Screening crystals that contain nitrogen for a target band gap

The task is to pick out, among 10 crystals that contain nitrogen, one with a band gap of 4.153 eV, within 0.200 eV. Each candidate is calculated in turn with PBE+D3(BJ) in CP2K 2026.2. Each candidate's volume per atom has been calculated before, and those values are collected below.

| candidate | structure | volume per atom (Å³) |
|---|---|---|
| Ca3SbN | Pm-3m | 22.42 |
| Ga2InN3 | I-4m2 | 13.00 |
| MgSiN2 | Pna2_1 | 10.68 |
| GaAl3N4 | P-4m2 | 10.72 |
| GaInN2 | P-4m2 | 13.70 |
| GaInAsN | R3m | 19.26 |
| Si3N4 | I-43d | 9.59 |
| Sr2BrN | R-3m | 24.25 |
| Cu2AgN | P4/mmm | 15.48 |
| Ga3InAs2N2 | Amm2 | 17.99 |

Past results for crystals that contain nitrogen suggest that a larger volume per atom mostly comes with a smaller band gap. The search leans on that tendency when picking candidates. For Ca3SbN, the first crystal tried, the result is 0.312 eV. Being too low, the result points towards a smaller volume per atom, so GaAl3N4 is tried next. Its volume per atom is 10.72 Å³, and it yields 3.261 eV. Since the value is below the target, the search moves to a crystal with a smaller volume per atom, namely Si3N4 (9.59 Å³), which gives 4.146 eV. With that, the target of 4.153 eV is met within the tolerance, and the search has found its crystal after three runs.